The question was at which biaxial strain in the (0001) plane the volume per atom of Ti2GeC (P6_3/mmc) would reach 13.51 Å³, within 0.03 Å³, and we answered it with PBEsol calculations in Quantum ESPRESSO. Only the settings 0, +1, +2 and +3 % are admissible for the calculations.

We started at 0 % and got 13.00 Å³. Since stretching a crystal usually gives it more volume, and our value was too low, we went to +2 % next. It came out at 13.35 Å³. From the last two runs, a linear estimate gave about +2.9 %. We could not run exactly there, so we took +3 % and got 13.53 Å³. This was close enough to 13.51 Å³, so no further runs were needed.